## Screening crystals of space group C2 for a target band gap

Calculations with r2SCAN+D3(BJ) in VASP 6.6.1 were made one candidate at a time to find which of 10 crystals of space group C2 had a band gap of 2.527 eV, with a tolerance of 0.300 eV. The crystal structures had been relaxed beforehand with PBEsol. The mean atomic mass of each candidate was already known and is listed in the following table.

| candidate | mean atomic mass (u) |
|---|---|
| Ge2SeS3 | 53.4 |
| Ga2Cd2BiSbS8 | 68.0 |
| Na5LiBr2Cl4 | 35.3 |
| GeO2 | 34.9 |
| MgZnO2 | 30.4 |
| SiO2 | 20.0 |
| InHgH2O2 | 58.2 |
| InCuH2O2 | 35.4 |
| KInH2O2 | 31.3 |
| CO2 | 14.7 |

Earlier results for crystals of space group C2 had shown that those with a higher mean atomic mass mostly had a smaller band gap, and this guided the choice.

A first calculation, for InHgH2O2, gave a band gap of 0.000 eV.

The result fell short of the target, and a candidate with a lower mean atomic mass was chosen, InCuH2O2 at 35.4 u. This gave 0.000 eV.

This was too low, so a crystal with a lower mean atomic mass was taken next: SiO2, whose mean atomic mass was 20.0 u. It gave 6.401 eV.

By a linear estimate through the last two results, the target lay at a mean atomic mass of about 29.3 u. Of those not yet calculated, MgZnO2, at 30.4 u, came closest. It gave 2.443 eV.

The crystal examined last was accordingly the one being looked for.